**Tuning the transverse strain of TiS (WC type) by strain along [0001] under uniaxial stress**

Problem: find the strain along [0001] under uniaxial stress for which the transverse strain of TiS (WC type) equals -0.53 % within a tolerance of 0.06 %. Calculations use PET-OMAD-S in UPET. Consider only -2, -1, +1 and +2 %, since runs at any other setting are not possible here.

A first calculation at -1 % gives 0.28 %. With the value too high, the next setting is chosen on the side indicated by the fact that a crystal that is stretched in one direction usually shrinks across it. This is +1 %, and the result is -0.29 %. A straight line through the last two runs reaches the target at about +1.8 %. The nearest available setting is +2 %, which gives -0.56 %. The value is accepted. In total, three runs were made.